The question is which of 17 crystals of three elements has a minimum direct gap of 2.71 eV, within 0.20 eV. The minimum direct gap is calculated for one candidate at a time with PBEsol in the unnamed code.

The mean nearest-neighbour distance of each candidate is known from earlier calculations and is listed in the following table.

| candidate | mean nearest-neighbour distance (Å) |
|---|---|
| CdZnS2 (P3m1) | 2.3931 |
| HfSi3O8 (C2/m) | 1.8085 |
| Mg2SnO4 (P-3m1) | 1.9812 |
| LaCuO2 (R-3m) | 1.9475 |
| SrCa2O3 (Immm) | 2.3158 |
| ZrSi2N4 (P2_1/m) | 1.7820 |
| HfSeO (half-Heusler) | 2.5527 |
| Al2InN3 (P-3m1) | 2.0964 |
| Cd2HgS3 (P3m1) | 2.5274 |
| HfTiS4 (P2_1/m) | 2.4663 |
| MgZrF6 (R-3) | 1.9897 |
| AlAgTe2 (I-42d) | 2.6603 |
| YPO4 (I4_1/amd) | 1.6736 |
| HfTi3O8 (P-42m) | 1.9016 |
| Ba3MoO6 (C2/m) | 2.1329 |
| Sc2TeS2 (Immm) | 2.6061 |
| Zn5Te2Se3 (R3m) | 2.4741 |

Within crystals of three elements, those with a larger mean nearest-neighbour distance have in earlier results mostly shown a smaller minimum direct gap. The next candidate is chosen with this in mind. The first calculation, for HfSeO, yields a minimum direct gap of 0.94 eV. Being below the target, the result points to a crystal with a smaller mean nearest-neighbour distance. For SrCa2O3, with 2.3158 Å, the calculation gives 2.83 eV. This is the crystal that was looked for, and the search stops here.